We look for the biaxial strain in the (0001) plane that gives NiCu3Pt (R3m) a density of 11.302 g/cm³, to within 0.020 g/cm³, using PET-OMat-S in UPET. We can run the calculations only at 0, +1, +2 and +3 %.

The run at 0 % gives 11.717 g/cm³. The current value is too high. Because stretching a crystal usually lowers its density, the search continues with +1 % and gets 11.575 g/cm³. The linear estimate from the last two runs points to +2.9 %. We run at +3 %, the closest setting we have, and get 11.309 g/cm³. That lies close enough to 11.302 g/cm³, and the search ends after three runs.